Screening of crystals that contain magnesium by effective hole mass

To find which of 13 crystals that contain magnesium has an effective hole mass of 2.001 mₑ within 0.080 mₑ, calculations with LDA in CP2K were carried out candidate by candidate. The crystal structures had previously been relaxed with PBEsol.

Values of the minimum direct gap, obtained in earlier calculations, are available for all candidates and are listed below.

| candidate | minimum direct gap (eV) |
|---|---|
| Mg3CdO4 (Pm) | 1.570 |
| Mg2Zn3SeS4 (R3m) | 1.508 |
| Mg4ZnCdO6 (P-3m1) | 2.033 |
| Mg3CdO4 (Cm) | 1.389 |
| Mg2Zn3HgTe6 (P3m1) | 0.547 |
| Mg6Te3Se2S (Pm) | 1.726 |
| MgCdGeSnO6 (R3) | 1.946 |
| Mg2GeS2O2 (Cm) | 0.855 |
| MgZn3Cd2O6 (Cm) | 0.365 |
| MgSnO3 (R-3) | 2.733 |
| MgCdSn2O6 (R3) | 1.671 |
| MgGeO3 (R-3) | 3.918 |
| MgZnHgTe3 (Imm2) | 0.684 |

Earlier results for crystals that contain magnesium show that those with a larger minimum direct gap mostly have a larger effective hole mass. This relation was used to guide the choice of candidates.

The calculation for Mg2GeS2O2, taken first, gave 0.559 mₑ. This result is too low, so a candidate with a larger minimum direct gap was taken next: MgSnO3, with a minimum direct gap of 2.733 eV. It gave 1.884 mₑ. As the value fell short of the target, MgGeO3, whose minimum direct gap is larger at 3.918 eV, was calculated next and gave 1.949 mₑ. The search was accordingly concluded, this crystal being the one that was looked for.